The aim of this search is to identify, among 14 crystals that contain zinc, one whose elastic constant C44 equals 32.27 GPa to within 2.00 GPa. Each candidate was calculated individually with SevenNet at the SevenNet-0 level.

The table below gives the formation energy of each candidate, taken from earlier calculations.

| candidate | formation energy (eV/atom) |
|---|---|
| Mg3ZnO4 (Pm-3m) | -2.386 |
| ZnCdSiGeO6 (R3) | -1.786 |
| Zr6ZnCu (Pm-3) | -0.055 |
| MgZn4CdO6 (R3) | -1.586 |
| ZnCuSe2 (R3m) | -0.395 |
| Zn3TeS2 (P3m1) | -0.638 |
| Mg3ZnS4 (Pm-3m) | -1.185 |
| ZnIn4HgO8 (F-43m) | -1.381 |
| Mg2Zn3Cd2O7 (R3m) | -1.644 |
| Zn2GeSnAs4 (I-4) | -0.179 |
| Li2ZnSnS4 (I-4) | -0.906 |
| CaZn2O3 (I4/mmm) | -1.841 |
| MgZn2CdO4 (R3m) | -1.623 |
| Zn4SiSnO8 (I-4) | -1.723 |

For crystals that contain zinc, earlier calculations indicate that the elastic constant C44 is mostly lower where the formation energy is higher. This relation informed the order in which candidates were examined.

The calculation for Zn4SiSnO8, the first candidate, gives 41.27 GPa.

As the result exceeds the target, we turned to MgZn4CdO6, whose formation energy is higher (-1.586 eV/atom). The calculated value is 32.96 GPa.

This crystal meets the requirement, and no further candidates were examined.